Among 12 films that contain carbon, we look for an electron affinity of 2.87 eV, within 0.10 eV, and run LDA in SIESTA 5.4.2 on one candidate at a time. Before these calculations, we relax the crystal structures with PBE. The table below lists the band gap of every candidate from earlier calculations.

| candidate | crystal structure | film | band gap (eV) |
|---|---|---|---|
| Si3C(11-20) | R3m | 3.4 Å | 0.75 |
| KCaCO3F(11-20) | P-6m2 | 7.7 Å | 3.98 |
| HfC(110) | zinc blende | 7.1 Å | 0.32 |
| ZrCdSeC(11-20) | P3m1 | 4.0 Å | 1.18 |
| SiC(110) | zinc blende | 15.5 Å, H-capped | 1.63 |
| Si2Ge2SnC(010) | Cm | 7.4 Å | 0.26 |
| CaCN2(11-20) | R-3m | 5.6 Å | 2.73 |
| Si3GeC2(100) | C2 | 10.2 Å | 0.20 |
| HfSiC2(11-20) | P6_3mc | 6.6 Å | 0.85 |
| Si3Ge2C(100) | Imm2 | 3.6 Å | 0.82 |
| Si2Ge5C3(11-20) | R3m | 6.9 Å | 0.17 |
| MgCO3(110) | Pnma | 7.0 Å | 3.52 |

The choice follows a trend in earlier results for films that contain carbon: a larger band gap usually comes with a smaller electron affinity.

The search starts with KCaCO3F(11-20) and yields 1.81 eV. Since the value lies below the target, we choose a smaller band gap and calculate CaCN2(11-20) (2.73 eV), which gives 1.47 eV. The result for CaCN2(11-20) moves away from the target, against the rule of thumb, so the band gap is not all that counts. The search goes on. Since the value lies below the target, we choose a smaller band gap and calculate HfSiC2(11-20) (0.85 eV), which gives 2.91 eV. The search therefore ends with this crystal after three runs.